Finding the share of Sb replaced by As at which Al3GaSb4 (P-43m) reaches a target density

Here the share of Sb replaced by As is varied until the density of Al3GaSb4 (P-43m) comes to 4.533 g/cm³, allowing 0.020 g/cm³ either way. Each run is a PBEsol calculation in VASP. Of all the settings one might want, only 0, 25, 50, 75 and 100 % can actually be computed.

Starting at 100 %, the calculation gives 4.087 g/cm³. At an end of the range, the first value was too low. There is nothing further out to try, so the search steps inward to 75 %, where the value is 4.235 g/cm³. Drawing a straight line through the last two points puts the target near 25 %. I used 25 %, the closest available setting, and got 4.461 g/cm³. The linear estimate from the last two runs is about 9 %. The nearest setting I can use is 0 %, and it gives 4.540 g/cm³. That is within tolerance of the target, so the search stops here.